Which strain along [010] under uniaxial stress gives ZrHfO4 (Pc) a transverse strain of 0.260 %, within 0.060 %, is determined here by calculations with PBE in GPAW. Runs could be performed at -2, -1, +1 and +2 % and at no other settings.

At +2 %, the first run yields -0.523 %.
The value so far was too low. Since a crystal that is stretched in one direction usually shrinks across it, the next run moved to +1 %, which gave -0.256 %.
A straight line through the last two runs reaches the target at about -0.9 %. The nearest available setting is -1 %, which gives 0.299 %.
Since this is within the tolerance of the target value, the search was complete after three runs.